## Tuning the mean nearest-neighbour distance of Ge2SeS (single layer) by biaxial strain in its plane

This page records a search for the biaxial strain in its plane that brings the mean nearest-neighbour distance of Ge2SeS (single layer) to 2.436 Å (tolerance 0.001 Å), using PBEsol as implemented in GPAW 26.7.0. Only the following settings can be computed: -2, -1, 0, +1 and +2 %.

A first calculation at 0 % gives a value of 2.442 Å.
As the value exceeds the target and the direction is not yet known, the next run is placed at −2 %. It gives 2.448 Å.
A straight line through the last two runs reaches the target at about +2.0 %. The nearest available setting, +2 %, gives 2.437 Å.
This value meets the target within the tolerance, and the search is therefore complete.

All of the runs discussed so far are collected in the table below, in chronological order.

| strain (%) | mean nearest-neighbour distance (Å) |
|---|---|
| 0 | 2.442 |
| −2 | 2.448 |
| 2 | 2.437 |